## Which of the crystals of space group I-4 has the wanted longitudinal speed of sound

Among 10 crystals of space group I-4, one with a longitudinal speed of sound of 3.978 km/s, within 0.100 km/s, is sought. Calculations with PBEsol in GPAW 26.7.0 are run one candidate at a time.

Earlier calculations give the mean nearest-neighbour distance of each candidate. The table lists these values.

<table>
<tr><th>candidate</th><th>mean nearest-neighbour distance (Å)</th></tr>
<tr><td>HgAl2Se4</td><td>2.445</td></tr>
<tr><td>ZnAlCdAgS4</td><td>2.335</td></tr>
<tr><td>AlGaCdTe4</td><td>2.658</td></tr>
<tr><td>BAsO4</td><td>1.513</td></tr>
<tr><td>BSbO4</td><td>1.542</td></tr>
<tr><td>Mg2SiSnAs4</td><td>2.457</td></tr>
<tr><td>BPO4</td><td>1.480</td></tr>
<tr><td>Al2CuAgTe4</td><td>2.602</td></tr>
<tr><td>BBiO4</td><td>1.565</td></tr>
<tr><td>Be2GeSnP4</td><td>2.229</td></tr>
</table>

Among crystals of space group I-4, a larger mean nearest-neighbour distance mostly goes with a lower longitudinal speed of sound. This follows from earlier results and guides the search. The search begins with Be2GeSnP4. Its longitudinal speed of sound is 6.521 km/s. The result is above the target. The next choice is AlGaCdTe4, with a larger mean nearest-neighbour distance of 2.658 Å. It gives 3.139 km/s. The last two results, on a straight line, put the target near 2.552 Å in mean nearest-neighbour distance. The nearest remaining candidate, Al2CuAgTe4 (2.602 Å), gives 3.911 km/s. The result is close enough to the target of 3.978 km/s. This crystal is the answer, found after three runs.